### Search over biaxial strain in the (0001) plane for a target minimum direct gap in SiO2 (P6_222)

This search aimed to find the biaxial strain in the (0001) plane that brings the minimum direct gap of SiO2 (P6_222) to 8.425 eV, within 0.007 eV. All runs used PBE0@PBE in GPAW 26.7.0. All calculations started from structures that had been relaxed with PBEsol. The possible settings were -3, -1.5, 0, +1.5 and +3 %, and runs were restricted to these.

The first run, at −3 %, gave 8.250 eV. After the first run at the end of the range gave too low a value, the only settings left were on one side of it. We ran −1.5 % next. The result was 8.339 eV. A straight line through the last two runs reached the target at about −0.1 %. The nearest available setting was 0 %, which gave 8.402 eV. The direction was right, but the step fell short. We went further, to +1.5 %, and got 8.438 eV. No setting met the target. 0 % and +1.5 % are neighbours among the available settings and their results bracket 8.425 eV, but neither was within the tolerance. The closest was +1.5 %, with 8.438 eV. A straight line between the two results reaches the target at about +1.0 %.